The aim is to find the strain along [100] under uniaxial stress that brings the minimum direct gap of Ge4TeSe2S (Pm) to 0.886 eV with a tolerance of 0.006 eV. Calculations are carried out at the SCAN level in VASP 6.6.1. Structural relaxation was carried out beforehand at the r2SCAN+rVV10 level. No settings other than -1.5, -0.75, 0, +0.75 and +1.5 % were included in the calculations.

The first calculation, at 0 %, gives 0.943 eV.

This exceeds the target, and a single run does not indicate the direction of change, so a second run is performed at -1.5 %, giving 0.889 eV. As this matches 0.886 eV within the tolerance, the procedure is complete after two runs.